Search among crystals that contain titanium for a specified formation energy

Among 12 crystals that contain titanium, a crystal with a formation energy of −0.6362 eV/atom ± 0.1000 eV/atom is sought. Candidates are calculated one after another using Quantum ESPRESSO at the PBEsol level.

The volume per atom of each candidate is known from earlier calculations and is listed below.

```
candidate              volume per atom (Å³)
Ti2GaB (P6_3/mmc)                     14.39
SrCaTi2O6 (R3m)                       11.68
TiW3Ge8 (Pm)                          15.71
TiTaAlRh (P4mm)                       15.52
Ti4VCN4 (Immm)                         9.21
TiSi2GeN4O2 (P1)                      13.51
Ti3WC4 (Pm-3m)                         9.91
TiCo6Si5Ge (P-6m2)                    11.57
TiCoSi (half-Heusler)                 13.93
Ti3CdC (Pm-3m)                        14.72
TiCu2AgW (I4mm)                       14.12
La2TiZnO6 (Fm-3m)                     11.96
```

Earlier results for crystals that contain titanium show that those with a larger volume per atom mostly have a higher formation energy. This is used to guide the choice of candidates.

A first calculation for TiW3Ge8 gave a formation energy of −0.1272 eV/atom. To bring the value down, the search moved to a smaller volume per atom: Ti3CdC, with 14.72 Å³, gave −0.5169 eV/atom. A straight line through the last two results put the target at a volume per atom of about 14.42 Å³. Of the remaining candidates, Ti2GaB came nearest (14.39 Å³) and gave −0.4458 eV/atom. Against the expected trend, Ti2GaB moved the value further from the target. Factors other than the volume per atom therefore play a part, and the search goes on. Since the value was above the target, TiCoSi was tried next, with a smaller volume per atom of 13.93 Å³. The result was −0.6174 eV/atom. With this result inside the tolerance, the search among the crystals was concluded after four runs.